The aim is a volume per atom of 16.9 Å³ for CuAg2Sn (P3m1), within 0.1 Å³, and the pressure needed for it is determined by calculation (PBE, VASP). Calculations can be carried out only at the following settings: 0, 2.5, 5 and 10 GPa.

A first run was made at 0 GPa, giving 18.7 Å³. It is known that pressure lowers the volume per atom. As the current value is too high, 5 GPa is chosen for the next run, and a value of 17.7 Å³ is obtained. According to a straight line through the last two points, the target lies at about 9.0 GPa. A run at the nearest setting, 10 GPa, yielded 16.9 Å³. This agrees with the target of 16.9 Å³ within the tolerance. The search is therefore completed, after three runs.

All runs described above are listed below in the order in which they were carried out.

```
pressure (GPa)  volume per atom (Å³)
0                               18.7
5                               17.7
10                              16.9
```